## Setting the biaxial strain in the (110) plane so that GaMoAs (I4mm) has the required density

We seek the biaxial strain in the (110) plane at which GaMoAs (I4mm) has a density of 9.02 g/cm³ (tolerance 0.02 g/cm³). The density is calculated with PBEsol, using GPAW. The runs are restricted to -1.6, -0.8, 0, +0.8 and +1.6 %, and no other settings are available.

Run 1 at 0 %: 8.90 g/cm³. So far the result is too low, and stretching a crystal usually lowers its density. This points to -0.8 %, where we obtain 9.01 g/cm³. The result agrees with the target of 9.02 g/cm³ within the tolerance, so no further runs are needed.